Identifying a crystal with a set Fermi velocity among crystals of space group R-3m

One at a time, 11 crystals of space group R-3m are calculated with r2SCAN in VASP until one gives a Fermi velocity of 2.21 ×10⁵ m/s within 0.20 ×10⁵ m/s. Geometry relaxation had been carried out with PBEsol before these calculations. Each candidate's mean atomic mass, available beforehand, is tabulated below.

```
candidate  mean atomic mass (u)
CoNi                       58.8
NiSn                       88.7
TiSnO2                     49.6
Fe2PBr                     55.6
Sc                         45.0
IrRu                      146.6
In2PN                      68.7
CoRu                       80.0
RhRu                      102.0
ZrTaC2                     74.0
NiCu3                      62.3
```

Among crystals of space group R-3m, a higher mean atomic mass has mostly gone with a higher Fermi velocity in earlier results. The choice of candidates follows this trend. The calculation for RhRu comes first and returns 6.43 ×10⁵ m/s. Since the value is too high, Sc is tried next, having a lower mean atomic mass of 45.0 u. It yields 2.21 ×10⁵ m/s. With this, the crystal sought is found after two runs.